The question is which of 9 crystals with the half-Heusler structure has an elastic constant C12 of 50.90 GPa, to within 5.00 GPa. The elastic constant C12 is calculated for one candidate at a time with SevenNet 0.13.0 at the SevenNet-0 level. Earlier calculations give the mean nearest-neighbour distance of each candidate, as listed in the table below.

| candidate | mean nearest-neighbour distance (Å) |
|---|---|
| VNiSi | 2.37 |
| KInCu | 3.07 |
| MgCuBi | 2.80 |
| TiNiSn | 2.58 |
| CaMgGe | 2.94 |
| KInPt | 3.01 |
| CoMoSi | 2.39 |
| ErAgSn | 2.91 |
| VFeSb | 2.52 |

In earlier results for crystals with the half-Heusler structure, the mean nearest-neighbour distances and elastic constants C12 have mostly moved in opposite directions, a larger mean nearest-neighbour distance usually meaning a lower elastic constant C12. The selection follows this pattern. The first candidate is CoMoSi, whose elastic constant C12 comes out at 153.58 GPa. The value lies above the target, and CaMgGe, whose mean nearest-neighbour distance of 2.94 Å is larger, is tried next. The result is 20.38 GPa. Joining the last two results by a straight line suggests a mean nearest-neighbour distance near 2.81 Å. Among those left, MgCuBi (2.80 Å) is the nearest and gives 48.83 GPa. This is the crystal that was looked for, and no further candidates need be examined.